## Selecting one of the crystals that contain indium by its formation energy

The search covers 9 crystals that contain indium. The goal is a formation energy within 0.05 eV/atom of -1.17 eV/atom, computed with PBE in GPAW for one candidate after another.

Earlier calculations give the mean nearest-neighbour distance of each candidate:

```
candidate,structure,mean nearest-neighbour distance (Å)
In2SbAs,Pmn2_1,2.7163
InHF2,P4/mmm,1.9901
InCuSn,I4/mmm,2.8447
ScInSn,half-Heusler,2.9985
Sc2InN3,P-3m1,2.2672
Li4Ga3InSe8,R3m,2.4325
In2SeS2,C2,2.6105
In4As3N,P-43m,2.4192
In4Sb2AsP,P3m1,2.7059
```

Earlier calculations on crystals that contain indium show mean nearest-neighbour distances and formation energies rising mostly together: a larger mean nearest-neighbour distance tends to come with a higher formation energy. The search relies on this. ScInSn is calculated first and gives 0.03 eV/atom. The value is too high. Moving to a smaller mean nearest-neighbour distance, we take In4As3N, whose mean nearest-neighbour distance is 2.4192 Å, and obtain -0.03 eV/atom. The last result is above the target, so InHF2 follows, whose mean nearest-neighbour distance of 1.9901 Å is smaller. It yields -1.55 eV/atom. The last result is below the target, so Sc2InN3 follows, whose mean nearest-neighbour distance of 2.2672 Å is larger. It yields -1.14 eV/atom. With this result, the crystal fits the target of -1.17 eV/atom, and no further candidates are needed. The search took four runs.